### Finding a crystal with a specified density among crystals of space group Amm2 that contain sulfur

We screen 14 crystals of space group Amm2 that contain sulfur for a density of 7.686 g/cm³, with a tolerance of 0.200 g/cm³. Each calculation uses PET-MAD-S 1.6 in UPET 0.3.1 and treats a single candidate.

The table below lists the known mean atomic mass of each candidate.

```
candidate     mean atomic mass (u)
Zn3CdTe2S2                      78
Pb10Te3Se3S4                   141
TiSnPb2S6                       77
CdCu3SeS3                       60
RbNa2S3                         38
Ga4Au4TeSe6S                   106
Cu3SbS4                         55
Ga4In4TeSe6S                    86
Zn3CdS4                         55
Zn4TeS3                         61
KNa2S3                          30
MgZn3S4                         44
MgHg3S4                         94
Li12Au4SO11                     39
```

Earlier results for crystals of space group Amm2 that contain sulfur show that a higher mean atomic mass mostly goes with a higher density. This trend guides the choice of candidates.

We start with KNa2S3, which gives 2.001 g/cm³.

The result is too low. We therefore pick a crystal with a higher mean atomic mass: Ga4Au4TeSe6S, at 106 u. It gives 4.876 g/cm³.

Since the value is below the target, we try Pb10Te3Se3S4, with a higher mean atomic mass of 141 u. This gives 7.738 g/cm³.

The target, 7.686 g/cm³, is thus met by this crystal. In total the search took three runs.